I am looking for the biaxial strain in the (0001) plane at which the effective hole mass of Ga2O3 (R-3c) comes to 1.338 mₑ (within 0.010 mₑ), using PBEsol in VASP 6.6.1. For this question I am limited to the settings -1.6, -0.8, 0, +0.8 and +1.6 %, and I cannot place runs between them.

At 0 % I get 1.364 mₑ.

That is too high, but from one run I cannot yet say which way the setting should change. A second run at +1.6 % gives 1.557 mₑ.

The last step went the wrong way. The next run, at -0.8 % on the opposite side, gives 1.311 mₑ.

The results for -0.8 % and 0 %, two neighbouring settings, bracket the target of 1.338 mₑ, but both are outside the tolerance, so the search ends without a match. My closest result is 1.364 mₑ, for 0 %. A straight line between the two results meets the target at about -0.39 %.